The task is to pick, from 11 crystals of four elements, the one whose effective electron mass is 0.507 mₑ within 0.040 mₑ. We work through the candidates one by one, using LAK in VASP. The geometry of each crystal comes from an earlier relaxation with r2SCAN, a separate method.

The following table collects the band gap of each candidate from earlier calculations.

| candidate | band gap (eV) |
|---|---|
| Sc2Al3B3N8 (Pm) | 2.78 |
| NaTeHO4 (P2_1/c) | 3.13 |
| Li2TaNbO6 (Pmm2) | 3.20 |
| LaYAl2O6 (R3) | 4.76 |
| AlAgSeS (R3m) | 0.39 |
| MgSc2SnO6 (Imm2) | 2.32 |
| ZrHf2SiO8 (Cmmm) | 3.23 |
| ZrSi2GeO8 (Pm) | 2.23 |
| AlGaIn3P5 (Imm2) | 2.06 |
| CaTi2PbO6 (P4/mmm) | 2.54 |
| BaMgSn2O6 (P4/mmm) | 2.38 |

For crystals of four elements, earlier results suggest that a larger band gap usually goes with a larger effective electron mass. This helps us decide which candidate to try.

1. Starting with MgSc2SnO6, we get an effective electron mass of 0.441 mₑ.
2. Too low. The next candidate should have a larger band gap, so we take BaMgSn2O6, at 2.38 eV, and get 0.237 mₑ.
3. This is a reminder that a rule of thumb can fail: BaMgSn2O6 took us further from the target. The band gap is not the only factor, so we keep searching. We are below the target, so we go to NaTeHO4, whose band gap of 3.13 eV is larger. This gives 0.517 mₑ.

This crystal matches the target closely enough, and the search is complete.